## The biaxial strain in the (001) plane at which BaSrHf2O6 (Amm2) attains a given density

A search was made for the biaxial strain in the (001) plane at which the density of BaSrHf2O6 (Amm2) equals 7.72 g/cm³ to within 0.02 g/cm³, using SevenNet-0 as implemented in SevenNet. Only the settings -1, 0, +1 and +2 % can be examined, as the runs are restricted to these values.

At 0 %, the initial run yields 7.76 g/cm³. Because stretching a crystal usually lowers its density, a result that is too high points to the side of the range where +1 % lies, and the run at that setting gave 7.66 g/cm³. Between 0 % and +1 %, two adjacent settings among those available, the result passes through the target of 7.72 g/cm³ without either one falling within the tolerance. Of these, 0 % is closer, at 7.76 g/cm³, and linear interpolation suggests the target would be met at about +0.4 %.